Among 11 films that contain gallium, I searched for one with a minimum direct gap of 1.5 eV, within 0.1 eV. The calculations used PBEsol in VASP, one candidate per run. The mean nearest-neighbour distance of every candidate is already known from earlier calculations. I have listed them below.

```
candidate          crystal structure                     film  mean nearest-neighbour distance (Å)
GaAlN2(11-20)                    R3m                    9.4 Å                               1.8633
GaInP2(11-20)                    R3m                    8.0 Å                               2.3830
AlGa3O6(100)                       –  12 Å, Al at the surface                               1.8563
GaIn4As5(11-20)                  R3m                    8.5 Å                               2.5673
Al2GaAsP2(010)                  Imm2                   17.6 Å                               2.3678
Sr3GaN3(0001)                 P6_3/m                    5.4 Å                               2.1836
Ga5As3P2(010)                     Cm                    3.9 Å                               2.3369
GaIn4As3P2(11-20)                R3m                    4.2 Å                               2.4838
Ga2In3SbAs4(100)                Imm2                    4.2 Å                               2.5103
AlGaInSb3(100)                  Imm2                    4.4 Å                               2.6516
GaB2N3(100)                     Imm2                    5.4 Å                               1.5577
```

I went by a trend seen in earlier results for films that contain gallium. Those with a larger mean nearest-neighbour distance mostly have a smaller minimum direct gap.

I started with GaAlN2(11-20), which gives 2.2 eV.

Too high, so I picked Ga5As3P2(010), whose mean nearest-neighbour distance is larger at 2.3369 Å. Its result is 1.7 eV.

The linear estimate from the last two results points to a mean nearest-neighbour distance near 2.5263 Å. The closest remaining candidate is Ga2In3SbAs4(100), with 2.5103 Å. Its result is 0.9 eV.

A straight line through the last two points suggests a mean nearest-neighbour distance of about 2.3803 Å. So I took GaInP2(11-20), at 2.3830 Å, the closest remaining match. That gives 1.6 eV.

That settles it, after four runs in total.